This search covered 11 sheets that contain sulfur and sought an electron affinity of 3.89 eV, within 0.05 eV. Each candidate was calculated individually with PBE+D3(BJ) using the unnamed plane-wave code. The following table lists the candidates together with their band gap, taken from earlier calculations.

| candidate | form | band gap (eV) |
|---|---|---|
| In2SeS | single layer | 1.74 |
| Ga2SeS | single layer | 2.22 |
| Sb2S3 | 3 layers | 1.22 |
| Li3AlGa2S6 | 2 layers | 2.31 |
| NbReMoS6 | single layer | 1.25 |
| HfSn2SeS5 | single layer | 0.58 |
| AsPS3 | 2 layers | 1.82 |
| ZnGa2S4 | single layer | 1.24 |
| InS | 3 layers | 1.79 |
| Nb2SeS3Br4 | single layer | 1.37 |
| Hf3Se2S4 | 2 layers | 0.68 |

Among sheets that contain sulfur, a larger band gap had mostly gone with a smaller electron affinity in earlier results, and this was used to select the next candidate.

The search started with InS and obtained 4.01 eV.

The value lay above the target, and the search moved to a larger band gap. The candidate AsPS3, with a band gap of 1.82 eV, gave 3.89 eV.

This value fell within the tolerance, so the crystal was accepted and the search was concluded.